This search looks for the biaxial strain in the (100) plane at which the minimum direct gap of V2O5 (P-1) equals 1.845 eV within 0.020 eV. Each run is a PBE+D3(BJ) calculation in GPAW. Only the following settings can be used for a run: 0, +1, +2 and +3 %.

My first run is at +2 % and gives 1.723 eV. Since the result is too low and one point does not show the direction, I add a run at 0 %. It yields 1.925 eV. The straight line through the last two results crosses the target at about +0.8 %. At the nearest setting, +1 %, I get 1.835 eV. The search is complete after three runs, as the result falls within the tolerance.